At which strain along [001] under uniaxial stress does the volume per atom of AlGa3O6 (Cm) reach 10.611 Å³, within 0.006 Å³? We answer this with SevenNet-0 calculations in SevenNet. The choice of settings is limited to -1.5, -0.75, 0, +0.75 and +1.5 %.

A first run at 0 % returns 10.560 Å³. So far the result is too low. We know that stretching a crystal usually gives it more volume. This points to +1.5 % as the next setting, which gives 10.614 Å³. The value is close enough to the target, so the search ends after two runs.